This entry documents a search among 8 crystals of space group Pm that contain nitrogen for a density of states near the Fermi level of 0.305 states/eV per atom (tolerance 0.020 states/eV per atom), evaluating candidates individually with PBE in CP2K.

For reference, the volumes per atom of the candidates, taken from earlier calculations, are as follows.

| candidate | volume per atom (Å³) |
|---|---|
| Ga3InAs2N2 | 18.69 |
| NbWCN | 11.67 |
| TiAl3N4 | 11.15 |
| AlGaSbN | 18.93 |
| NbMoCN | 10.80 |
| AlGaPN | 15.77 |
| Ta2NbCN2 | 11.76 |
| TaNb3N4 | 13.14 |

The choice of candidate is guided by earlier results for crystals of space group Pm that contain nitrogen: where the volume per atom is larger, the density of states near the Fermi level is mostly lower.

For Ga3InAs2N2, the first crystal calculated, the density of states near the Fermi level is 0.129 states/eV per atom. Since the result is below target, AlGaPN is chosen for its smaller volume per atom of 15.77 Å³. It gives 0.075 states/eV per atom. Contrary to the tendency assumed, AlGaPN gives a result further from the target. Other factors besides the volume per atom evidently play a part. Since the result is below target, TiAl3N4 is chosen for its smaller volume per atom of 11.15 Å³. It gives 0.320 states/eV per atom. The search therefore ends with this crystal, having required three runs in total.